Search for a prescribed effective hole mass among crystals that contain tin

Among 10 crystals that contain tin, we seek one with an effective hole mass of 0.32 mₑ ± 0.03 mₑ, computing candidates in turn with rev-vdW-DF2 using Quantum ESPRESSO. Earlier calculations give the band gap of each candidate:

```
candidate,structure,band gap (eV)
Ge7SnSe6S2,Pm,0.60
PtSn2S6,C2/m,0.98
SnI2,Pnma,1.80
ZrPt2SnS8,P2,1.20
HfSn4Se10,P-3m1,0.36
GeSnTeSe,P2_1/m,0.42
GeSnS2,Cc,1.03
AlSnPS,P3m1,0.72
Sn5PbO8,P-1,1.25
Zn2Ge3Sn3O8,P4mm,0.98
```

Earlier results for crystals that contain tin show that a larger band gap mostly goes with a larger effective hole mass, which guides the choice.

The first candidate, Sn5PbO8, gives 0.94 mₑ. To lower the result, the next candidate has a smaller band gap: Ge7SnSe6S2 at 0.60 eV, yielding 0.50 mₑ. Too high. A smaller band gap is needed, so GeSnTeSe (band gap 0.42 eV) is calculated, giving 0.34 mₑ. This crystal meets the target of 0.32 mₑ, ending the search after three runs.